### Which of the crystals of space group P-43m reaches a given density

To find a crystal with a density of 5.8 g/cm³, within 0.1 g/cm³, candidates from a set of 8 crystals of space group P-43m are calculated one by one. The calculations use SCAN in GPAW 26.7.0.

Each candidate's mean atomic mass was available from the start and is listed below.

```
candidate  mean atomic mass (u)
ZnCd3Te4                    114
Ga3InAs4                     78
Ga3InSb4                    101
Ga3InP4                      56
InB3P4                       34
Ge5Sn3                       90
Al3InP4                      40
Be4SeS3                      26
```

Among crystals of space group P-43m, earlier results suggest that a higher mean atomic mass mostly goes with a higher density. The search uses this to choose the next candidate. The search begins with Ga3InAs4, which gives 5.4 g/cm³. Too low, so the next choice is Ge5Sn3, whose mean atomic mass is higher (90 u). The result is 5.5 g/cm³. To bring the result up, the search picks a crystal with a higher mean atomic mass: Ga3InSb4 (101 u). It gives 5.6 g/cm³. The last result is too low, so a crystal with a higher mean atomic mass is next: ZnCd3Te4, whose mean atomic mass is 114 u. It gives 5.8 g/cm³. The search stops here, since this crystal is the one that was looked for.